I want to know at which biaxial strain in the (111) plane the basal-plane product of resistivity and mean free path of W (bcc) reaches 8.42 ×10⁻¹⁶ Ω m², within 0.05 ×10⁻¹⁶ Ω m². I answer this with PBEsol calculations in the unnamed plane-wave code. The available runs cover -2, -1, +1 and +2 % and nothing in between.

I start at -1 % and get 7.59 ×10⁻¹⁶ Ω m². That is too low, and one run does not tell me which way to go, so I try -2 % next. It gives 7.46 ×10⁻¹⁶ Ω m². The last step went the wrong way, so I try +1 %, on the other side. It gives 8.27 ×10⁻¹⁶ Ω m². A straight line through the last two runs reaches the target at about +1.6 %. The nearest setting available is +2 %, which gives 8.43 ×10⁻¹⁶ Ω m². That is within the tolerance, so I ended the search here after four runs.